Question: at which strain along a shortest lattice vector under uniaxial stress does the minimum direct gap of TiPt2Se4S2 (single layer) reach 0.478 eV, within 0.006 eV? Answered with GFN1-xTB calculations in tblite 0.8.0. Only the settings -2, -1, 0, +1 and +2 % are open for runs.

First run at 0 %: 0.513 eV. Above target. To find the direction, a second run at +1 %: 0.538 eV. From a linear estimate, the target lies at about -1.4 %. Running the nearest setting, -1 %: 0.481 eV. This is within the tolerance, so the search ends.